Selecting among crystals of three elements by mean nearest-neighbour distance

Among 11 crystals of three elements, we want the one whose mean nearest-neighbour distance lies within 0.05 Å of 2.09 Å. We calculate the mean nearest-neighbour distance for one candidate at a time with PBE, using Quantum ESPRESSO. The mean atomic mass is already known for every candidate and is listed below.

| candidate | structure | mean atomic mass (u) |
|---|---|---|
| Cr3GaO | Pm-3m | 48.3 |
| WSO6 | P4mm | 39.0 |
| ZrHfSi2 | Pmc2_1 | 81.5 |
| Pt2SiGe | P2_1/m | 122.7 |
| Y4Bi3Sb | Pm-3m | 138.0 |
| ZrTiSi2 | Cmmm | 48.8 |
| TiC2O6 | C222 | 18.7 |
| CdPbH4 | P4/mmm | 53.9 |
| Ni3Cu5Pt2 | C2/m | 88.4 |
| TiNbAl2 | R-3m | 48.7 |
| Zr2NbN3 | Immm | 52.9 |

We rely on a trend seen earlier for crystals of three elements: where the mean atomic mass is higher, the mean nearest-neighbour distance is mostly larger as well. This helps decide which candidate comes next. Run 1: TiC2O6, giving 1.43 Å. That is below the target, so the next candidate should have a higher mean atomic mass: CdPbH4, whose mean atomic mass is 53.9 u. It gives 2.28 Å. According to a straight line through the two most recent results, the target corresponds to a mean atomic mass of about 46.0 u. The candidate closest to this value is Cr3GaO, with 48.3 u, and it produces 2.08 Å. This crystal meets the target of 2.09 Å within the tolerance, so it is the one we were looking for, found after three runs.